# Films with (010) faces that contain gold: picking a crystal by its work function

We search 10 films with (010) faces that contain gold for a work function of 2.7 eV within 0.1 eV, computing one candidate at a time with PBEsol in VASP 6.6.1. The table below lists the mean nearest-neighbour distance of each candidate, taken from earlier calculations.

| candidate | crystal structure | film | mean nearest-neighbour distance (Å) |
|---|---|---|---|
| AuPdSn4Bi4(010) | – | 12 Å, Bi at the surface | 2.831 |
| AgAuPt2(010) | C2/m | 5.6 Å | 2.699 |
| NiCu3Au2(010) | – | 11 Å, Au at the surface | 2.497 |
| LaAu(010) | Cmcm | 22.7 Å | 3.096 |
| In4AuPdSn4(010) | – | 12 Å, In at the surface | 2.783 |
| InAg4AuSn2(010) | – | 10 Å, Au at the surface | 2.775 |
| AgAu3Pd2(010) | C2/m | 12.8 Å | 2.773 |
| InAuPd(010) | – | 7 Å, Au at the surface | 2.726 |
| CuAuTe(010) | Cmcm | 4.4 Å | 2.542 |
| In3AuSn(010) | Cm | 3.5 Å | 2.894 |

For films with (010) faces that contain gold, previous calculations show that mean nearest-neighbour distance and work function mostly move in opposite directions. A larger mean nearest-neighbour distance thus points to a smaller work function, and we choose accordingly. The first candidate is CuAuTe(010), and its work function comes out as 4.0 eV. The result lies above the target. You move to a larger mean nearest-neighbour distance and pick AuPdSn4Bi4(010) (2.831 Å), which yields 4.0 eV. To bring the value down, you take LaAu(010), with a larger mean nearest-neighbour distance (3.096 Å), and obtain 2.7 eV. That matches the target of 2.7 eV, and the search ends after three runs.